**Mean nearest-neighbour distance across crystals that contain sulfur: a screening study**

Among 13 crystals that contain sulfur, the search is for one with a mean nearest-neighbour distance of 2.49 Å within 0.01 Å, using r2SCAN+D3(BJ) calculations in VASP, one candidate at a time. For every candidate, the known mean atomic mass is given in the following table.

```
candidate    structure  mean atomic mass (u)
Tl8TeSe4S3        P3m1                135.92
CdHgS2           P-4m2                 94.28
WSnSeS3           P3m1                 79.62
Bi6Te3Se4S2        P-1                134.45
W2MoSnS8          P3m1                 69.90
Ga4TeSe2S         P3m1                 74.56
ZrMoS4           P-6m2                 52.57
GaIn3Se2S2          Pm                 79.53
NbReW2S8          Pmm2                 75.27
TiNbS4           P-6m2                 44.84
Zn2In2S5           R3m                 57.86
Ge4TeSe4S3        P3m1                 69.18
ReMoS4          P2_1/m                 68.40
```

In earlier results for crystals that contain sulfur, the mean nearest-neighbour distance is mostly larger where the mean atomic mass is higher. This is used to choose the next candidate.

The first candidate is W2MoSnS8, with a mean nearest-neighbour distance of 2.45 Å.

With the result too low, GaIn3Se2S2 is chosen for its higher mean atomic mass of 79.53 u. It yields 2.49 Å.

That value lies close enough to 2.49 Å, and this crystal ends the search after two runs.